This search looks for the pressure giving Si (P6_3/mmc) a density of 2.354 g/cm³, with a tolerance of 0.010 g/cm³. Each run is a PBEsol calculation in VASP. We can run at 0, 2, 4 and 8 GPa and at no other settings.

The first run, at 8 GPa, gives 2.502 g/cm³. Current result too high. Physically, pressure raises the density. That points towards 2 GPa, which returns 2.374 g/cm³. Going the right way, though not yet far enough. At 0 GPa the result is 2.326 g/cm³. Neither 0 GPa nor 2 GPa is close enough, although 2.354 g/cm³ lies between their results and no setting exists in between. The nearer of the two is 2 GPa, at 2.374 g/cm³. A linear estimate gives roughly 1.2 GPa for the target.